Screening crystals of space group I-42d for a chosen band gap

Among 9 crystals of space group I-42d, I want the one whose band gap comes to 1.1 eV within 0.1 eV. The band gap is calculated with PBE in FLEUR MaX-R8.1, candidate by candidate. The structures were relaxed beforehand with PBEsol, not with the method used here. The mean atomic mass is already known for every candidate:

| candidate | mean atomic mass (u) |
|---|---|
| MgCdSe2 | 74 |
| ZnGeP2 | 50 |
| GeSe2 | 77 |
| AlAgS2 | 50 |
| LiInSe2 | 70 |
| CdSnSb2 | 119 |
| CdSnAs2 | 95 |
| AlCuS2 | 39 |
| CdSnP2 | 73 |

My choice follows earlier results for crystals of space group I-42d, in which a higher mean atomic mass mostly came with a smaller band gap.

Run 1 is CdSnAs2, giving 0.0 eV. Since the value is too low, I pick ZnGeP2, whose mean atomic mass is lower at 50 u. Result: 1.2 eV. That is the one. I stop here.